# Matching a required mean nearest-neighbour distance within crystals that contain silver

This memo records a search among 11 crystals that contain silver for a mean nearest-neighbour distance of 2.678 Å within 0.030 Å, calculating one candidate at a time with PBEsol in VASP. The table below gives the mean atomic mass of every candidate, which is known beforehand.

| candidate | mean atomic mass (u) |
|---|---|
| AlCu3Ag4 (Pmm2) | 81.1 |
| Cr3AgN (P-4m2) | 55.6 |
| Cs2InAgCl6 (Fm-3m) | 70.1 |
| GaInAg2Te4 (I-4) | 113.8 |
| CuAgS (P4/nmm) | 67.8 |
| CuAgPdSn (Pmm2) | 99.1 |
| In4AgAu3 (R3) | 144.8 |
| BaHfAg2O4 (C2/m) | 74.4 |
| NiCu2Ag (R-3m) | 73.4 |
| ScAg2 (I4/mmm) | 86.9 |
| Cd2Cu3AgGe2Te8 (C2) | 105.6 |

Among crystals that contain silver, mean atomic mass and mean nearest-neighbour distance mostly rise together in earlier results: a higher mean atomic mass goes with a larger mean nearest-neighbour distance. The search uses this.

1. BaHfAg2O4 is calculated first. Its mean nearest-neighbour distance is 2.101 Å.
2. The last value is too low. Moving to a higher mean atomic mass, the next candidate is In4AgAu3, with 144.8 u. It gives 2.811 Å.
3. To bring the value down, a crystal with a lower mean atomic mass is taken: GaInAg2Te4, at 113.8 u. Its result is 2.688 Å.

The target of 2.678 Å is met by this crystal, and the search stops here.